To find the share of Se replaced by Te at which the band gap of GaSe (single layer) comes to 1.834 eV, give or take 0.020 eV, I did a series of PBE+D3(BJ) runs in GPAW 26.7.0. I used structures that had already been relaxed with PBE. I have 0, 33.3, 50, 83.3 and 100 % to choose from when setting up runs, and nothing in between.

I began with 33.3 % and got 1.713 eV. Since the result is too low and I could not yet tell which way to move, I tried 0 %: 1.840 eV. The target of 1.834 eV is met within the tolerance, and the search stops.